Question: which of 14 crystals of space group Cm has an effective electron mass of 0.376 mₑ, within 0.030 mₑ? The effective electron mass is calculated with PBE in VASP, one candidate at a time.

Table: band gap of the candidates, from earlier calculations.

\begin{tabular}{lr}
\hline
candidate & band gap (eV) \\
\hline
In2SiGeO7 & 2.24 \\
V2O5 & 1.43 \\
MnZn5Te4Se2 & 0.88 \\
Zr4SN4O & 2.01 \\
ZnCdPb4O6 & 1.44 \\
Mg2ZnCd2Hg3Te8 & 0.38 \\
Lu3GaO6 & 2.98 \\
Tl3AsSe2S & 0.91 \\
MgZnAl4O8 & 3.26 \\
HfSnSO3 & 1.20 \\
Mg4Cd2Te3Se2S & 1.16 \\
ScAl4GaN6 & 3.37 \\
Al5In2As6P & 1.01 \\
AlInBN3 & 0.84 \\
\hline
\end{tabular}

Among crystals of space group Cm, a larger band gap mostly goes with a larger effective electron mass, according to earlier results. The choice of the next candidate follows this trend.

The first candidate is AlInBN3. Its effective electron mass comes out as 0.273 mₑ. The result is too low. Tl3AsSe2S, with a larger band gap of 0.91 eV, follows and gives 0.361 mₑ. This is within the tolerance of the target, so this crystal is the one sought.